For AlGaPN (Pmm2), which strain along [100] under uniaxial stress gives a transverse strain of −0.27 %, within 0.03 %? Each run is a PBE calculation in VASP. Only the following settings are available: -1, -0.5, +0.5 and +1 %.

At −0.5 %, the first run gives 0.14 %.

Because a crystal that is stretched in one direction usually shrinks across it and the current value is too high, the next setting to try is +0.5 %. This yields −0.14 %.

Draw a straight line through the last two results. It meets the target at roughly +0.96 %. Next run: +1 %, giving −0.28 %.

That meets the tolerance, and the search stops after three runs.

For reference, all runs are shown below in order of execution.

\begin{tabular}{lr}
\hline
strain (\%) & transverse strain (\%) \\
\hline
-0.5 & 0.14 \\
0.5 & -0.14 \\
1 & -0.28 \\
\hline
\end{tabular}